The workflow calculates the minimum direct gap of 10 crystals that contain sulfur, one at a time. It stops when a result lies within 0.060 eV of 2.013 eV. The calculations use rev-vdW-DF2 in Quantum ESPRESSO 7.5. The structures used here come from a prior relaxation with r2SCAN.

The following table lists the mean atomic mass of the candidates, which is already known.

| candidate | structure | mean atomic mass (u) |
|---|---|---|
| Zn2SeS | Cm | 60 |
| Zn2TeS | Cm | 73 |
| Mg2TeS | Cm | 52 |
| Pb2TeS | Cm | 144 |
| LaCuTeS | P2_1/c | 91 |
| PtS | P4_2/mmc | 114 |
| InTlS2 | I4/mcm | 96 |
| Pb2SeS | R-3m | 131 |
| ZnS | zinc blende | 49 |
| Cd2TeS | Cm | 96 |

For crystals that contain sulfur, earlier results show a trend. Where the mean atomic mass is higher, the minimum direct gap is mostly smaller. The choice of candidates follows this trend.

The search starts with InTlS2. The result is 0.868 eV.

Since the value is too low, the next crystal needs a lower mean atomic mass. ZnS has a mean atomic mass of 49 u. Its calculated value is 1.992 eV.

This is the crystal the search was looking for. It was found after two runs.